**Finding the biaxial strain in the (001) plane that gives Zr2HfGeO8 (I-4) a desired density**

We want to find the biaxial strain in the (001) plane at which Zr2HfGeO8 (I-4) has a density of 7.256 g/cm³, to within 0.009 g/cm³, using PBEsol calculations in Quantum ESPRESSO. Calculations are available only at the following settings: -1, -0.5, 0, +0.5 and +1 %.

A first calculation at +0.5 % yields 7.140 g/cm³. The value so far is too low. Since stretching a crystal usually lowers its density, the next setting to try is 0 %, which gives 7.188 g/cm³. A straight line through the last two runs reaches the target at about −0.71 %. The nearest available setting is −0.5 %, which gives 7.235 g/cm³. Continuing in the same direction to −1 % gives 7.282 g/cm³, as the previous step had not gone far enough. The two neighbouring settings −1 % and −0.5 % bracket the target of 7.256 g/cm³, and neither comes within the tolerance. The nearer result belongs to −0.5 % and equals 7.235 g/cm³. Drawing a straight line between the two results suggests that the target would be reached at about −0.72 %.